At what pressure does the volume per atom of BaSrHf2O6 (P4/mmm) come to 13.748 Å³, within 0.040 Å³? I answered this with PBE calculations in VASP. For this part of the report, the only settings that could be modelled were 0, 3, 6 and 9 GPa.

I started at 6 GPa, which gives 13.965 Å³. It is known that pressure lowers the volume per atom. As the result up to this point was too high, this pointed towards 9 GPa, which gave 13.750 Å³. This lies close enough to the target of 13.748 Å³, and the search was therefore stopped after two runs.